Which of the crystals that contain arsenic has the wanted density

The task is to find, among 11 crystals that contain arsenic, a crystal with a density of 2.41 g/cm³, give or take 0.06 g/cm³. We compute the candidates one by one with r2SCAN in the unnamed plane-wave code.

The table lists the known mean atomic mass of every candidate.

| candidate | structure | mean atomic mass (u) |
|---|---|---|
| In5Bi2AsP2 | Cm | 113 |
| Ga4In3As7 | R3m | 82 |
| Ga2InAs3 | P3m1 | 80 |
| Ba2AuPtAs2 | P-6m2 | 136 |
| AlGa3SbAsP2 | Pm | 62 |
| Ga4BiSbAsP | Cm | 89 |
| Ag3AsS4 | Pmn2_1 | 66 |
| Al2GaIn2As5 | R3m | 73 |
| GaIn2AsP2 | Cm | 73 |
| ZnSnAsP | R3m | 72 |
| Na3ScAs2 | Cmmm | 44 |

For crystals that contain arsenic, those with a higher mean atomic mass mostly have a higher density. We use this to choose the next candidate.

We calculate Ga4BiSbAsP first and get 5.76 g/cm³. Above target. AlGa3SbAsP2 has a lower mean atomic mass, 62 u, and gives 4.48 g/cm³. Too high. Next is Na3ScAs2, whose mean atomic mass is lower, at 44 u. The result is 2.45 g/cm³. This crystal is the one we were looking for.